Our goal here: a minimum direct gap of 5.75 eV for Li2SiO3 (Cmc2_1), within 0.01 eV, by choosing the right biaxial strain in the (100) plane. All runs are done with LDA in VASP. The settings we are able to run are -2.4, -1.6, -0.8 and 0 %, and no others.

At -1.6 %, our first calculation gives 5.83 eV. Too high so far. To see which way the value moves, we try -0.8 % and get 5.75 eV. This is within the tolerance of the target, so the search stops here.